This search uses LDA in CP2K to calculate the band gap of 11 crystals of space group C2, one at a time, until one comes to 1.818 eV within 0.100 eV.

Here is the formation energy for each candidate, taken from earlier calculations.

```
candidate    formation energy (eV/atom)
In4N3F3                         -1.0881
Y2ScCu2AgO6                     -2.5602
SiGe2Sn3N8                      -0.3248
ScInGe2O7                       -2.3881
Sn2CO6                          -1.4277
AlGa2SbAs2                      -0.2966
Cd2AsP3                         -0.0624
TiNiSi2Ge2                      -0.1108
Al3Ag5                          -0.0881
Sc4N3F3                         -2.8314
Cd2Sn2AsP3                      -0.0740
```

Earlier results for crystals of space group C2 show that those with a higher formation energy mostly have a smaller band gap, which helps guide the choice.

The first candidate is TiNiSi2Ge2, with a band gap of 0.000 eV. The result is below the target. Moving to a lower formation energy, we try ScInGe2O7 (-2.3881 eV/atom), which gives 3.015 eV. A linear estimate from the last two results points to a formation energy of about -1.4840 eV/atom. The closest remaining candidate is Sn2CO6 (-1.4277 eV/atom), which gives 1.855 eV. This is the crystal we were looking for, found after three runs.